## The share of Sb replaced by As at which Al4Sb3P (P-43m) reaches a target lattice parameter a

We sought the share of Sb replaced by As at which the lattice parameter a of Al4Sb3P (P-43m) reaches 5.93 Å, within 0.02 Å, using PBE calculations in ABINIT 10.8.3. Runs can be performed at 0, 33.3, 66.7 and 100 %, and at no other setting.

The initial run at 66.7 % resulted in 5.80 Å. The value was too low, but one run cannot show the direction. We therefore ran a second calculation at 100 % and obtained 5.67 Å. A linear estimate from the last two runs places the target near 33 %. We used the nearest available setting, 33.3 %, and obtained 5.92 Å. This lies within the tolerance of the target value. No further runs are needed.